At which strain along [100] under uniaxial stress does the Fermi velocity of MnFeNiPt (Pmmm) reach 2.785 ×10⁵ m/s, within 0.006 ×10⁵ m/s? Calculations with LDA in GPAW are used to find it. The structures used here come from an earlier relaxation with PBE. No settings other than -3, -1.5, 0, +1.5 and +3 % can be run.

The search begins at 0 %, which gives 2.741 ×10⁵ m/s.

This is under the target. A second point is needed to see which way to move, so the next run is at +3 %: 2.670 ×10⁵ m/s.

The last two results, joined by a straight line, reach the target at about -1.9 %. At -1.5 %, the nearest available setting, the result is 2.771 ×10⁵ m/s.

The direction was right, but the step was too short. Continuing to -3 % gives 2.788 ×10⁵ m/s.

This is within the tolerance, and the search ends after four runs.